**Finding the thickness of a film with (10-10) faces that gives LiIO3 (P6_3) a chosen mean nearest-neighbour distance**

The question: at which thickness of a film with (10-10) faces does the mean nearest-neighbour distance of LiIO3 (P6_3) reach 1.835 Å, within 0.001 Å? Calculations with PBEsol in VASP answer it. Only the settings 4.7, 9.4, 14 and 18.7 Å are open to us.

At 18.7 Å, the first run yields 1.864 Å. The first run used an extreme setting. Its value is too high. Only settings on one side remain. The next run uses 9.4 Å. It gives 1.849 Å. The direction was correct. The step was too short. At 4.7 Å, further along, the value is 1.835 Å. The target was 1.835 Å. This result lies within the tolerance, so we stop after three runs.